The task was to determine the strain along [0001] under uniaxial stress that brings the density of Si7SnC8 (P3m1) to 3.933 g/cm³ within 0.004 g/cm³. I used MACE-MPA-0+D3(BJ) in MACE for this. Only the settings -3, -2, -1 and 0 % can be run, and no values in between.

The first run, at 0 %, gave 3.880 g/cm³. With the result too low, I relied on the fact that stretching a crystal usually lowers its density. That points towards -2 %, which gave 3.935 g/cm³. With this result the target is met within the tolerance, after two runs. Interpolating between the runs, exactly 3.933 g/cm³ would be reached at about -1.93 %.